Which of 8 crystals of three elements has a volume per atom of 16.2 Å³, within 0.1 Å³? We answer this one candidate at a time. Each calculation uses MEAM in LAMMPS. For every candidate, the mean atomic mass is already known. It is listed below.

| candidate | structure | mean atomic mass (u) |
|---|---|---|
| MnFe2Co2 | Fmmm | 56.90 |
| MnFe2Co2 | Fmm2 | 56.90 |
| Fe2CoNi | P4mm | 57.33 |
| Mn3Co2Ni7 | P2/m | 57.79 |
| Ti6AlNi | Pm-3 | 46.61 |
| Fe3CoNi2 | P4/mmm | 57.31 |
| MnCo2Ni | P4mm | 57.87 |
| MnCoNi6 | P4/mmm | 58.25 |

We limit the rule to crystals of three elements. For these, earlier results show that a higher mean atomic mass mostly means a smaller volume per atom. The next candidate is chosen accordingly.

The search begins with Fe3CoNi2. It gives 11.5 Å³.

This is too low. So a crystal with a lower mean atomic mass comes next. That is Ti6AlNi, with a mean atomic mass of 46.61 u. It gives 16.2 Å³.

That is the crystal we wanted. The search took two runs.